We want to find the biaxial strain in the (010) plane at which the mean nearest-neighbour distance of ZrTiN2 (Cmmm) reaches 2.1432 Å, within 0.0010 Å. To answer this, we run calculations with PBEsol in Quantum ESPRESSO 7.5. Only the settings -1, -0.5, 0, +0.5 and +1 % are open to us for calculations.

We start at 0 % and obtain 2.1484 Å. So far the result is too high. We know that stretching a crystal usually moves its atoms apart. This points to -0.5 %, which yields 2.1425 Å. Since the value is within the tolerance, the search ends. An interpolation between the runs gives about -0.441 % as the setting for exactly 2.1432 Å.